## Maximum zone-centre phonon frequency without LO shift screening across crystals of space group R-3

Target: a maximum zone-centre phonon frequency without LO shift of 218.06 cm⁻¹, within 20.00 cm⁻¹, among 16 crystals of space group R-3. Each candidate is calculated separately with MACE-MPA-0 in MACE 0.3.16.

The candidates and their volume per atom, taken from earlier calculations:

| candidate | volume per atom (Å³) |
|---|---|
| TaNbCu2O6 | 11.474 |
| Li2NbOsN6 | 12.297 |
| GaInS3 | 20.666 |
| VCrO3 | 10.472 |
| W6Mo | 15.965 |
| AlIn2RuO6 | 11.172 |
| Al10CoMo | 14.749 |
| LaCd2SbO6 | 14.573 |
| La2BeSnO6 | 12.058 |
| La2TiSnO6 | 14.756 |
| Li2MgSi2O6 | 10.686 |
| MgGeO3 | 10.082 |
| Fe5CuSe6 | 16.191 |
| La2CdMoO6 | 14.336 |
| LaMg2SbO6 | 13.235 |
| AlInO3 | 10.809 |

Among crystals of space group R-3, a larger volume per atom mostly goes with a lower maximum zone-centre phonon frequency without LO shift, according to earlier results. The choice of the next candidate follows this trend.

The search begins with MgGeO3, for which the calculated maximum zone-centre phonon frequency without LO shift is 661.64 cm⁻¹.

This is too high, so a crystal with a larger volume per atom is next: W6Mo, with a volume per atom of 15.965 Å³. It gives 222.09 cm⁻¹.

This is within the tolerance of the target, so this crystal is the one sought.